Among 14 films with (001) faces that contain carbon, we look for one whose surface energy comes to 0.719 J/m² within 0.100 J/m², calculating the surface energy with r2SCAN in the unnamed plane-wave code for one candidate after another.

The mean nearest-neighbour distance of each candidate is already known from earlier calculations and is listed in the following table.

| candidate | crystal structure | film | mean nearest-neighbour distance (Å) |
|---|---|---|---|
| Ti6CN5(001) | Cmmm | 19.2 Å | 2.089 |
| Ta2VC3(001) | Immm | 9.2 Å | 2.101 |
| ScC(001) | rock salt | 13.9 Å | 2.310 |
| WMoC(001) | P2_12_12 | 12.0 Å | 2.079 |
| Hf2TiC3(001) | I4/mmm | 13.5 Å | 2.191 |
| NbC(001) | rock salt | 9.0 Å | 2.138 |
| Ta4NbC4(001) | I4/m | 4.4 Å | 2.149 |
| Hf3CN2(001) | Immm | 9.6 Å | 2.210 |
| HfTa2C3(001) | Immm | 14.4 Å | 2.212 |
| TiC(001) | rock salt | 12.9 Å | 2.123 |
| Ta2C(001) | Fd-3m | 8.8 Å | 2.149 |
| Ta2NbC3(001) | Immm | 14.1 Å | 2.180 |
| CO2(001) | P4_12_12 | 12.7 Å | 1.339 |
| Ag2CO3(001) | P2_1/m | 4.9 Å | 1.555 |

In earlier results for films with (001) faces that contain carbon, the mean nearest-neighbour distance and the surface energy have mostly risen together, so that a larger mean nearest-neighbour distance points to a higher surface energy. This serves as a guide for the search.

Taking CO2(001) as the first candidate, we obtain a surface energy of -0.515 J/m².

The value is below the target, and the next candidate is therefore Ag2CO3(001), whose mean nearest-neighbour distance of 1.555 Å is larger. Its result is 0.510 J/m².

Being too low, this points towards a larger mean nearest-neighbour distance. The candidate WMoC(001), with a mean nearest-neighbour distance of 2.079 Å, gives 3.337 J/m².

With the value of 0.510 J/m² for Ag2CO3(001) as the nearest result, the search has reached its end. What has been computed so far, read together with the rule that shaped the search, requires a mean nearest-neighbour distance between 1.555 Å and 2.079 Å. Among the candidates still untried, none has a mean nearest-neighbour distance in that range.